The aim was to find the biaxial strain in the (001) plane at which MgO (rock salt) attained a volume per atom of 9.28 Å³ within 0.01 Å³. Calculations were performed with PBE in VASP. Only the settings -2.4, -1.6, -0.8 and 0 % were available for the calculations.

The search began at 0 %, which gave 9.57 Å³. Because stretching a crystal usually gives it more volume and the last result was too high, the search proceeded to -1.6 %. This run gave 9.37 Å³. A linear estimate based on the last two runs gave about -2.32 %, and the next calculation was made at the nearest setting, -2.4 %. It gave 9.28 Å³. The target of 9.28 Å³ was thus met within the tolerance, and no further runs were made.